# The band gap of crystals that contain selenium: a targeted search

We look for a crystal among 14 crystals that contain selenium whose band gap is 1.4 eV, to within 0.1 eV. Each candidate is calculated separately with r2SCAN, using GPAW. All structures come from a preceding relaxation carried out with PBEsol. Each candidate is listed below with its mean atomic mass, which is known in advance.

```
candidate     structure  mean atomic mass (u)
GeSn3Te2Se2          Cm                 105.2
ZrTiSe4           I-4m2                  75.8
Cu6TeSe3S2         P3m1                  67.5
Li8Se3O           Pm-3m                  25.7
Cd2TeSe             R3m                 107.8
Pb3SeS2           P-3m1                 127.4
Cs5NaSe3          P-62m                 102.7
Hg4Te2SeS            Pm                 146.1
Bi2SeO2          I4/mmm                 105.8
CuAsSe2             R3m                  74.1
Li2HgSiTeSe3         Cm                  75.9
Hg6SeS5            P3m1                 120.2
CuSeCN              R3m                  42.1
Zn2SeS              R3m                  60.4
```

Previous results for crystals that contain selenium suggest a rule we can use here: a higher mean atomic mass mostly comes with a smaller band gap. We pick candidates accordingly.

1. The first candidate is Zn2SeS. Its band gap comes out as 2.1 eV.
2. The result is above the target. We therefore choose a candidate with a higher mean atomic mass, namely Li2HgSiTeSe3 (75.9 u), and obtain 1.4 eV.

This crystal is therefore the one we were looking for, and the search ends after two runs.